### Working out the strain along [010] under uniaxial stress needed for a given transverse strain in CaBr2 (Pnnm)

We used VASP with PBEsol to work out which strain along [010] under uniaxial stress gave CaBr2 (Pnnm) a transverse strain of -0.212 %, allowing 0.040 % either way. Only the settings -1, -0.5, +0.5 and +1 % are admissible for the calculations.

The first run, at -0.5 %, gave 0.211 %.

At this point the value was too high. We knew that a crystal that is stretched in one direction usually shrinks across it, so we moved to +0.5 %, which gave -0.211 %. So we had hit the target within the tolerance and stopped.